This brief looks among 13 crystals of space group Fd-3m for one with a formation energy of 0.983 eV/atom, with a tolerance of 0.100 eV/atom. Runs use LDA in VASP, one candidate at a time. Known mean nearest-neighbour distances from earlier calculations, one per candidate:

```
candidate	mean nearest-neighbour distance (Å)
NaAu3S2	2.48
GeO2	1.71
LiZn	2.58
MgZnO2	2.09
CoRh	2.56
SnS2	2.56
NaSbP2	3.01
SnO2	1.90
RbW2O6	2.06
NaAg3S2	2.49
NaLi3S2	2.39
RbSbP2	3.01
PdPt	2.74
```

Among crystals of space group Fd-3m, a larger mean nearest-neighbour distance has mostly gone with a higher formation energy in earlier results. This guides which candidate I try next.

1. First, MgZnO2: -2.378 eV/atom.
2. Below the target, so the next candidate should have a larger mean nearest-neighbour distance. NaSbP2, at 3.01 Å, gives 0.961 eV/atom.

That puts it within the tolerance of the target, so this is the crystal sought, found after two runs.